Finding a crystal with a given transverse speed of sound among crystals of space group Amm2 that contain carbon

The task is to find, among 12 crystals of space group Amm2 that contain carbon, one with a transverse speed of sound of 2.5 km/s, within 0.1 km/s. Candidates are calculated one after another with MACE-MPA-0 in MACE. The table below gives the mean nearest-neighbour distance for each candidate, taken from earlier calculations.

```
candidate    mean nearest-neighbour distance (Å)
Ta2Nb3C2N3                                  2.24
Si3Ge3SnC                                   2.19
Ge3SnPb3C                                   2.52
MgSnSeC                                     2.29
Y2Re4SiGeC2                                 2.21
Ti3VCN3                                     2.08
Hf3VCN3                                     2.21
TaV2CN2                                     2.13
Ti4V4CN7                                    2.06
WMo4C5                                      2.19
TaCr2CN2                                    2.08
Nb3CN2                                      2.10
```

For crystals of space group Amm2 that contain carbon, earlier results suggest that the transverse speed of sound is mostly lower where the mean nearest-neighbour distance is larger. We use this as a guide. We start with TaV2CN2, which gives 3.7 km/s. This is too high, so we move to a crystal with a larger mean nearest-neighbour distance: Ta2Nb3C2N3, with 2.24 Å. It gives 3.5 km/s. Since the result is above the target, the next candidate should have a larger mean nearest-neighbour distance. We choose MgSnSeC (2.29 Å), which gives 2.5 km/s. That is within the tolerance, so the search ends with this crystal.